Using GPAW with MS2, we look for the biaxial strain in the (001) plane at which the density of SiGe2SnO8 (P-1) comes to 5.938 g/cm³, to within 0.006 g/cm³. Runs are possible only at -0.5, 0, +0.5 and +1 %.

Starting at -0.5 % yields 6.058 g/cm³. The value so far is too high. Since stretching a crystal usually lowers its density, the next run moves to +0.5 %, which gives 5.980 g/cm³. Following a straight line through the last two runs leads to about +1.04 %. At +1 %, nearest to that, the result is 5.941 g/cm³. This falls within the tolerance, so the search for 5.938 g/cm³ ends with three runs.